To identify which of 11 crystals that contain germanium has an effective electron mass of 0.806 mₑ, within 0.040 mₑ, candidates are calculated singly with PBE in GPAW. The geometries used here had been relaxed with rev-vdW-DF2.

Earlier calculations give the following values of band gap for the candidates.

\begin{tabular}{lrr}
\hline
candidate & structure & band gap (eV) \\
\hline
MgGeO2 & Cmc2\_1 & 1.8 \\
ScGe2SbTe5 & P3m1 & 0.4 \\
GeF2 & P2\_12\_12\_1 & 4.1 \\
Ge2BrN & Pmn2\_1 & 0.8 \\
Ge2Sb2S5 & P-3m1 & 0.4 \\
Ge2O3 & Cmcm & 2.3 \\
Ge2NF & Pmn2\_1 & 0.6 \\
CdGe2Br6 & P-3m1 & 2.2 \\
Ge2SeS & P2\_1/m & 0.9 \\
ZnGeO2 & Cmc2\_1 & 1.3 \\
MnGeP2Se6 & C2 & 0.5 \\
\hline
\end{tabular}

In earlier results for crystals that contain germanium, the effective electron mass is mostly larger when the band gap is larger. This relation is used to select the next candidate.

The calculation for MgGeO2, chosen first, gives an effective electron mass of 0.414 mₑ.

This is below the target, so the next candidate has a larger band gap: Ge2O3, with a band gap of 2.3 eV. It gives 0.831 mₑ.

This lies inside the tolerance, which identifies this crystal as the one sought.